The question addressed here is what strain along [0001] under uniaxial stress gives Ga2O3 (R-3) a volume per atom of 10.76 Å³, allowing a deviation of 0.02 Å³. It is answered by calculations with GFN1-xTB in tblite. Results can be obtained at -2.4, -1.2, 0, +1.2 and +2.4 %, but not at intermediate or further settings.

Starting at -2.4 %, the calculation returns 10.61 Å³.

The result up to this point is too low. Given that stretching a crystal usually gives it more volume, the setting 0 % is taken next, and it gives 10.76 Å³. As this lies within the tolerance around the target value, 10.76 Å³, the search stops here after two runs.